A screen of crystals of space group P2_1 for a target band gap

Using revTPSS in VASP 6.6.1, we went through 10 crystals of space group P2_1 one candidate at a time, looking for one with a band gap of 5.883 eV, within 0.200 eV. The crystal structures had been relaxed with PBEsol before these calculations. For guidance we list the known mean atomic mass of each candidate:

| candidate | mean atomic mass (u) |
|---|---|
| Na3AsSe2S2 | 45.74 |
| WMoO6 | 46.97 |
| SiGeN2O | 28.95 |
| Pt2Bi3P | 174.68 |
| AlInBN3 | 32.44 |
| Na3PSe2S2 | 40.25 |
| CoPdSi2 | 55.38 |
| Pt2Bi3Sb | 189.81 |
| CoIrSi2 | 76.83 |
| SiO2 | 20.03 |

For crystals of space group P2_1, earlier results indicate that the band gap is mostly smaller where the mean atomic mass is higher. We rely on this when choosing candidates.

For AlInBN3, the first candidate, we obtain 2.315 eV. To bring the result up, we pick a crystal with a lower mean atomic mass, namely SiO2 (20.03 u), and obtain 5.956 eV. This meets the target of 5.883 eV within the tolerance, so the search ends with this crystal.